Search over pressure for a wanted band gap of Al3GaIn2N6 (P3m1)

The question addressed is which pressure gives Al3GaIn2N6 (P3m1) a band gap of 1.111 eV to within 0.009 eV. The answer comes from a series of PBEsol+D3(BJ) calculations in SIESTA. A prior relaxation with PBE provided the crystal structures on which these calculations are based. No runs can be made between the listed settings, which are 0, 2.5, 5 and 10 GPa.

The first run, at 0 GPa, gives 1.058 eV. With the starting setting at the edge of what is available and its result below the target, the search can only proceed in one direction. It moves to 5 GPa, where the calculation returns 1.155 eV.

A linear estimate based on the last two runs gives about 2.7 GPa, and the run at the nearest available setting, 2.5 GPa, results in 1.109 eV. After three runs, the setting 2.5 GPa gives 1.109 eV, close enough to 1.111 eV to end the search.